Among 16 crystals that contain fluorine, a crystal with a minimum direct gap of 9.35 eV, within 0.30 eV, is sought. Each minimum direct gap comes from a G0W0@PBE calculation in VASP, done one candidate after another. Before these calculations, all structures were relaxed with PBEsol.

The mean atomic mass of each candidate is already known and is listed below.

| candidate | mean atomic mass (u) |
|---|---|
| ScF3 (ReO3 type) | 25 |
| SrHF (half-Heusler) | 36 |
| CsCaF3 (cubic perovskite) | 46 |
| Cs2LiGaH4F2 (C2/m) | 38 |
| SrCa3F8 (Pm-3m) | 30 |
| CsRbSnF6 (P3m1) | 50 |
| RbZnF3 (cubic perovskite) | 42 |
| NaAsF6 (R-3) | 26 |
| CsRbF2 (P4/mmm) | 64 |
| LaSF (P4/nmm) | 63 |
| BaCdAsF (P4/nmm) | 86 |
| SrF2 (fluorite) | 42 |
| KSrCO3F (P-6m2) | 29 |
| PbF2 (fluorite) | 82 |
| CaF2 (fluorite) | 26 |
| Rb2SiF6 (Fm-3m) | 35 |

In earlier results for crystals that contain fluorine, crystals with a higher mean atomic mass mostly show a smaller minimum direct gap, and the candidates are chosen accordingly.

1. Starting with Rb2SiF6, the minimum direct gap comes out as 11.45 eV.
2. Since the result is too high, CsRbSnF6 is chosen for its higher mean atomic mass (50 u). It gives 9.44 eV.

The search is complete, since this crystal's result is within the tolerance.